### Dependence of the density of states near the Fermi level of NiPtRu2 (P4mm) on biaxial strain in the (001) plane

The search described here concerns the biaxial strain in the (001) plane at which the density of states near the Fermi level of NiPtRu2 (P4mm) attains 1.36 states/eV per atom, allowing a deviation of 0.01 states/eV per atom. It relies on calculations with PBE, run in GPAW 26.7.0. Calculations can be performed only at the following settings: -2.4, -1.2, 0, +1.2 and +2.4 %.

The starting point is 0 %, which gives 1.25 states/eV per atom. The result lies below the target. Since one run alone does not show which way to go, a further calculation follows at -1.2 %. It yields 1.20 states/eV per atom. A linear estimate based on the last two results places the target near +2.6 %. The run is therefore made at +2.4 %, the closest available setting, and yields 1.36 states/eV per atom. The result is therefore close enough to the target of 1.36 states/eV per atom, and the search ends after three runs.